Crystals that contain indium screened by band gap

Among 8 crystals that contain indium, one with a band gap of 3.0 eV, within 0.1 eV, was sought. Each candidate was calculated in turn with revPBE+SOC in GPAW 26.7.0. Before these calculations, all structures were relaxed with PBEsol.

The mean atomic mass of every candidate was already known and is listed below.

```
candidate          mean atomic mass (u)
In4SbAs2P (P3m1)                     95
GaInAgPt (F-43m)                    122
AlGaInP3 (Pmm2)                      51
InBSb2 (P3m1)                        92
K2AlInTe4 (I-42m)                    91
AlGaInAs3 (Pmm2)                     73
InBO3 (R-3c)                         35
Li2InPTe (P4/mmm)                    57
```

In earlier results for crystals that contain indium, those with a higher mean atomic mass mostly had a smaller band gap, and this trend guided the search.

The first candidate was AlGaInAs3, with a band gap of 0.5 eV.

To raise the value, a lower mean atomic mass was needed. InBO3, with a mean atomic mass of 35 u, came next and gave 3.0 eV.

The search ended here, since this crystal was the one being looked for.